Goal: a maximum zone-centre phonon frequency without LO shift of 400.51 cm⁻¹, within 20.00 cm⁻¹, among 12 crystals that contain tungsten. Candidates are calculated singly with PET-MAD-S 1.6 in UPET. Each candidate comes with its mean atomic mass, which is already known:

```
candidate            mean atomic mass (u)
Ta2NbWSe8 (P2/m)                    105.9
W4MoN5 (Cm)                          90.1
WSe3 (P-42_1m)                      105.2
TiWO5 (Pm)                           44.5
RuWN2 (P3m1)                         78.2
TiWC (R3m)                           81.2
NbW2Si6 (C222)                       69.9
WMoSiC (Pmm2)                        80.0
HfW2MoSi5 (Cm)                       86.9
CsW2N6 (Fd-3m)                       65.0
ZrAg2WO6 (R-3)                       58.7
Ti2Al12WMo (I4/mmm)                  43.7
```

Earlier results for crystals that contain tungsten show that those with a higher mean atomic mass mostly have a lower maximum zone-centre phonon frequency without LO shift. This guides the choice of the next candidate.

We start with Ta2NbWSe8 and obtain 270.73 cm⁻¹.

Below the target: the next choice is HfW2MoSi5, with a lower mean atomic mass of 86.9 u, giving 406.87 cm⁻¹.

This crystal is the one sought, and the search ends.